### Choosing the biaxial strain in the (0001) plane for a set volume per atom in GeBiSb3Te7 (P3m1)

This search looks for the biaxial strain in the (0001) plane that gives GeBiSb3Te7 (P3m1) a volume per atom of 32.9 Å³ ± 0.1 Å³. The runs are made with rev-vdW-DF2 in Quantum ESPRESSO 7.5. Results can be obtained at 0, +1, +2 and +3 % only.

The search starts at 0 %. The result is 32.0 Å³.

So far the value is too low. It is known that stretching a crystal usually gives it more volume. This points to +1 % as the next setting. The result is 32.3 Å³.

A linear estimate from the last two runs puts the target at about +3.0 %. The closest setting on offer is +3 %. It gives 32.9 Å³.

This is within the tolerance. The search ends.